This section determines the share of P replaced by As at which the lattice parameter b of Al3GaB2P6 (Cm) reaches 3.6607 Å, within 0.0090 Å, using PET-OMat-S calculations in UPET 0.3.1. Runs can be carried out at 0, 16.7, 66.7, 83.3 and 100 %, and at no other setting.

Starting at 66.7 %, the calculation returns 3.7333 Å. As the value exceeds the target and the direction of change is not yet known, a further run at 16.7 % is made. It yields 3.6550 Å. This is within the tolerance, and the search ends after two runs.